On the pressure required for a given lattice parameter c of LiNbS2 (P6_3/mmc)

Which pressure brings the lattice parameter c of LiNbS2 (P6_3/mmc) to 12.39 Å, within 0.02 Å? Calculations with PBEsol in GPAW 26.7.0 can answer this. No settings other than 0, 2, 4 and 8 GPa can be used for the runs.

At 0 GPa, the calculation gives 12.85 Å. At this point the result is too high. It is known that pressure usually shortens the lattice parameters, so the search moves to 4 GPa. This gives 12.60 Å. A straight line through the last two runs reaches the target at about 7.4 GPa. The nearest available setting is 8 GPa, which gave 12.40 Å. This lies within the tolerance, so the search ends here.